At which biaxial strain in the (0001) plane does the density of Si3Ge2 (R3m) reach 3.283 g/cm³, within 0.010 g/cm³? I answer this with GFN1-xTB calculations in tblite. Runs were possible only at -2.4, -1.2, 0, +1.2 and +2.4 %, so the answer is limited to these settings.

My first run is at 0 % and yields 3.339 g/cm³. So far the result is too high, and stretching a crystal usually lowers its density. I therefore tried +2.4 % next and got 3.226 g/cm³. From a straight line through the last two points, the target should lie at about +1.2 %. The closest setting I can use is +1.2 %, and it gives 3.283 g/cm³. That is close enough to the target of 3.283 g/cm³, and the search ends here.